Adjustment of pressure to meet a longitudinal speed of sound specification for ZrO2 (P4_2/nmc)

Target: a longitudinal speed of sound of 7.34 km/s for ZrO2 (P4_2/nmc), within 0.07 km/s. The setting varied is pressure, and the longitudinal speed of sound is calculated with r2SCAN using VASP. Runs are available only at 0, 5, 10, 15 and 20 GPa.

A first calculation at 0 GPa returns 6.95 km/s. The first run used the setting at one end of the range, and its value came out too low. Only settings on one side remain, so 10 GPa is next. It gives 7.74 km/s. From the last two points, a linear estimate places the target at about 4.9 GPa. The run at 5 GPa, the closest setting, returns 7.35 km/s. Since this is within tolerance, the search ends after three runs.